## Finding a target maximum zone-centre phonon frequency without LO shift among crystals that contain silicon

I tried to identify which of 10 crystals that contain silicon has a maximum zone-centre phonon frequency without LO shift matching 468.0 cm⁻¹ within 20.0 cm⁻¹. For this I ran PET-OMat-S calculations in UPET, one candidate at a time. From earlier calculations, I already knew the mean nearest-neighbour distance of each candidate. These values are listed here:

| candidate | structure | mean nearest-neighbour distance (Å) |
|---|---|---|
| ZrTiPt2Si2 | Pmn2_1 | 2.5314 |
| MgAu2SiS4 | Pmn2_1 | 2.2422 |
| CeNi2SiGe | I4mm | 2.4866 |
| Si5Ge3PbC3 | Pm | 2.0898 |
| Si9Sn | Cm | 2.3830 |
| Hf3Ti4TaSi8 | Pm | 2.5274 |
| Co2NiRuSi8 | Pmmm | 2.3379 |
| Co2Pd3Pt2Si | Pm | 2.5786 |
| PtIrSiGe | Pm | 2.4573 |
| HgSiPN | P3m1 | 2.0004 |

Since earlier results for crystals that contain silicon show that a larger mean nearest-neighbour distance mostly means a lower maximum zone-centre phonon frequency without LO shift, I used the mean nearest-neighbour distance to decide where to look next.

1. I started with HgSiPN, which gave 921.2 cm⁻¹.
2. This was too high, so I chose a crystal with a larger mean nearest-neighbour distance next: PtIrSiGe, whose mean nearest-neighbour distance is 2.4573 Å. It gave 387.8 cm⁻¹.
3. I drew a straight line through my last two results, which reaches the target at a mean nearest-neighbour distance of roughly 2.3886 Å. I therefore chose Si9Sn, whose mean nearest-neighbour distance is 2.3830 Å, and got 494.3 cm⁻¹.

In the end, the search gave no crystal in the range I needed. My results and the search rule placed the wanted mean nearest-neighbour distance between 2.3830 Å and 2.4573 Å, and none of the candidates still open to me has a value there. The nearest result I obtained belongs to Si9Sn, with 494.3 cm⁻¹.